## Finding the biaxial strain in the (100) plane that gives NaLiMg2F6 (Amm2) the wanted in-plane stress

What we want is the biaxial strain in the (100) plane at which NaLiMg2F6 (Amm2) has an in-plane stress of 1.4 GPa, give or take 0.3 GPa. To find it, we run PBEsol calculations in VASP 6.6.1. The runs available to us cover -2, -1, +1 and +2 %, and nothing in between.

At +2 %, the first calculation comes out at 2.4 GPa.

With the value too high, and given that more stretching needs more tensile stress, the next setting to try is −1 %. It gives −1.4 GPa.

If the change were linear, the target would be at about +1.2 %. Nearest to that is +1 %, and the run there gives 1.3 GPa.

So we are within the tolerance of the target and can stop here.